Calculations with PET-OMAD-S in UPET were used to find at which pressure the lattice parameter c of RbYS2 (R-3m) came to 22.5671 Å, within 0.0100 Å. At no setting other than 0, 0.5, 1 and 2 GPa was a run possible.

At 1 GPa, the starting point, the result was 22.4942 Å. The value so far was too low. Since pressure usually shortens the lattice parameters, the next run used 0.5 GPa, which gave 22.5713 Å. This was within the tolerance, and the search ended. Interpolating between the runs, exactly 22.5671 Å would have been reached at about 0.527 GPa.